Calculations with PET-OMAD-S in UPET are used to find the share of Te replaced by Se at which the Young's modulus of SrTe (rock salt) matches 56.8 GPa, with a tolerance of 0.2 GPa. Runs were possible at 0, 25, 50, 75 and 100 % only, and the discussion below is confined to these settings.

Beginning at 75 %, the first run returns 65.2 GPa. The result is too high. Since one run alone does not indicate the direction in which to proceed, a further calculation follows at 50 %, which yields 56.7 GPa. With this result, the target of 56.8 GPa is met within the tolerance, and the search concludes after two runs.